**Crystals of three elements: screening by effective electron mass**

Using PBE in ABINIT, candidates from 8 crystals of three elements are calculated one after the other until one has an effective electron mass within 0.010 mₑ of 0.208 mₑ. The geometries used here come from an earlier relaxation with LDA.

From earlier runs, the minimum direct gap of each candidate is as follows.

\begin{tabular}{lrr}
\hline
candidate & structure & minimum direct gap (eV) \\
\hline
MgZnO2 & P4/mmm & 3.2 \\
Rb3ICl2 & P-6m2 & 3.6 \\
Na3ICl2 & P-6m2 & 2.6 \\
AlB3P4 & P-43m & 0.9 \\
YInN2 & P3m1 & 0.8 \\
ScInN2 & P3m1 & 1.6 \\
BaHI & P4/nmm & 2.4 \\
LuInN2 & P3m1 & 1.1 \\
\hline
\end{tabular}

Within crystals of three elements, earlier results mostly pair a larger minimum direct gap with a larger effective electron mass. The selection follows this.

First candidate: YInN2, with an effective electron mass of 0.125 mₑ. Since this falls short, a candidate with a larger minimum direct gap is chosen: ScInN2 (1.6 eV), which returns 0.215 mₑ. Found it. This crystal meets the tolerance after two runs.